Among 13 tantalum-doped crystals, I wanted one with a substitution energy of 1.63 eV, to within 0.20 eV. The substitution energy was calculated with PBE in Quantum ESPRESSO for one candidate at a time. The change in volume per atom of each candidate is already known from earlier calculations, and I list it in the table below.

| candidate | crystal structure | defect | change in volume (%) |
|---|---|---|---|
| Al4W | I4/m | Ta-doped, cell of 25 atoms | 1.19 |
| Ir3WO8 | Immm | Ta-doped, cell of 24 atoms | 1.33 |
| Zr3HfO8 | Amm2 | Ta-doped, cell of 24 atoms | -0.67 |
| NbCr2 | cubic Laves | Ta-doped, cell of 24 atoms | -0.09 |
| ReWO6 | P4/mmm | Ta-doped, cell of 32 atoms | 1.00 |
| NbN | NiAs type | Ta-doped, cell of 36 atoms | 0.01 |
| VFeCoGe | F-43m | Ta-doped, cell of 32 atoms | 1.43 |
| WN | WC type | Ta-doped, cell of 36 atoms | 0.30 |
| Ba3SrNb2O9 | P-3m1 | Ta-doped, cell of 30 atoms | -0.18 |
| ZrHfN2 | P4/mmm | Ta-doped, cell of 32 atoms | -0.57 |
| ScAg | CsCl type | Ta-doped, cell of 32 atoms | -0.90 |
| WMoO6 | P4/nmm | Ta-doped, cell of 32 atoms | 0.60 |
| Hf2SiGeO8 | I-4 | Ta-doped, cell of 24 atoms | -0.82 |

In earlier results for tantalum-doped crystals, the substitution energy is mostly lower when the change in volume per atom is larger. This trend guides the choice.

First candidate: Ta-doped ScAg, with 2.28 eV. That is too high, so next is a crystal with a larger change in volume per atom: Ta-doped Zr3HfO8, with -0.67 %. It gives 3.37 eV. Ta-doped Zr3HfO8 did not follow the rule of thumb and moved away from the target, so change in volume per atom alone does not decide it. The search goes on. To bring the value down I chose Ta-doped NbCr2, with a larger change in volume per atom (-0.09 %). It gives -0.25 eV. A straight line through the last two results puts the target at a change in volume per atom of about -0.39 %. The nearest candidate left is Ta-doped ZrHfN2 (-0.57 %), and it gives 1.65 eV. That is close enough to 1.63 eV, so the search ends with this crystal.